I search 11 crystals of space group I-4 for a minimum direct gap of 2.458 eV ± 0.080 eV, calculating one candidate after another with r2SCAN in the unnamed plane-wave code. Each candidate's mean atomic mass is known in advance. The table gives it.

```
candidate   mean atomic mass (u)
Zn2GaPN4                      36
LiAgB2Se4                     57
Ba2SiGeN4                     54
ZrZnCu2Se4                    75
HfZnCu2Se4                    86
Hf2NbGaO8                     54
ZnGePbSe4                     94
Na2GaInS4                     45
MgCdGe2P4                     51
Li2BeSnS4                     34
Si4SnC5                       29
```

Among crystals of space group I-4, a higher mean atomic mass has mostly gone with a smaller minimum direct gap in earlier results. This guides which candidate I try next. My first run is for Zn2GaPN4. The minimum direct gap is 3.388 eV. The result is above the target. Next is Ba2SiGeN4, whose mean atomic mass is higher at 54 u. It gives 3.032 eV. Drawing a straight line through the last two points, I expect the target at a mean atomic mass of roughly 83 u. I pick HfZnCu2Se4 (86 u) and get 1.599 eV. The result is below the target. Next is LiAgB2Se4, whose mean atomic mass is lower at 57 u. It gives 2.464 eV. This is the crystal I was looking for, so the search ends here.